At which strain along [11-20] under uniaxial stress does the transverse strain of In4Te2SeS (P3m1) come to 0.306 %, within a tolerance of 0.030 %? Calculations with PBE+D3(BJ), carried out in GPAW, are used to answer this. Runs were possible at -1, -0.5, +0.5 and +1 % only, and the discussion below is confined to these settings.

As a starting point, the calculation at +0.5 % gives -0.152 %. At -1 %, the calculation gives 0.294 %. This setting was selected because the preceding value was too low and because a crystal that is stretched in one direction usually shrinks across it. The deviation from the target is within the tolerance. The search is accordingly complete after two runs.